Among 10 crystals that contain oxygen, one with a minimum direct gap of 1.5 eV (within 0.1 eV) is sought. Candidates are calculated one after the other with revTPSS in VASP 6.6.1. The following table lists the previously calculated formation energy of each candidate.

```
candidate	structure	formation energy (eV/atom)
BaSn2PbO6	I4mm	-1.9474
WO3	P2_1/c	-1.9701
MgCdSnO3	Pmm2	-1.5125
BaTi2PbO6	I4mm	-2.7550
Mg2ZrTiO6	P4/mmm	-2.5007
LaScAl2O6	Imm2	-3.2969
BaHfAl2O6	I-42m	-2.9881
BaZrAl2O6	I-42m	-2.9931
Sr2ZrTiO6	P4/mmm	-3.2278
SiGeSn2O8	Imm2	-1.9246
```

For crystals that contain oxygen, earlier results show that a higher formation energy mostly goes with a smaller minimum direct gap. This was used to guide the choice. The search begins with BaSn2PbO6. Its minimum direct gap comes out as 1.2 eV. The value is too low. A candidate with a lower formation energy, WO3 at −1.9701 eV/atom, was calculated next and yields 1.5 eV. The search therefore stops here, since this is the crystal that was sought.